Finding a crystal with the right shear modulus among crystals of two elements

Which of these 14 crystals of two elements has a shear modulus of 59.97 GPa? We accept anything within 5.00 GPa and check candidates one by one with PBEsol calculations in VASP. Earlier calculations give us the volume per atom of every candidate, as listed here:

```
candidate          volume per atom (Å³)
Si3Sn (Cmcm)                     23.255
SrO (NiAs type)                  16.649
CrSi2 (P6_422)                   11.588
MgO (wurtzite)                   11.832
MgAu (CsCl type)                 17.272
AlPt (Pnma)                      15.133
Mg3Cd (P6_3/mmc)                 21.119
KF (rock salt)                   18.709
VPd3 (Cu3Au type)                14.121
BaPb (Cmcm)                      40.297
CO2 (P4_12_12)                    7.569
CoAg (WC type)                   13.762
ScPd (CsCl type)                 17.431
MgCd (P4/mmm)                    20.567
```

To choose the next candidate, we lean on earlier results for crystals of two elements, which show that those with a larger volume per atom mostly have a lower shear modulus. We begin with ScPd. The calculation gives 42.23 GPa. This is below the target. The next crystal is VPd3, whose volume per atom of 14.121 Å³ is smaller. It gives 97.69 GPa. From the last two results, a straight line says we need a volume per atom of roughly 16.372 Å³. Among the remaining crystals, SrO is nearest with 16.649 Å³. Its result is 48.56 GPa. The linear estimate from the last two results is a volume per atom of about 16.062 Å³. We take AlPt (15.133 Å³), the closest one left, and get 60.83 GPa. This is the crystal we were looking for, so the search ends here.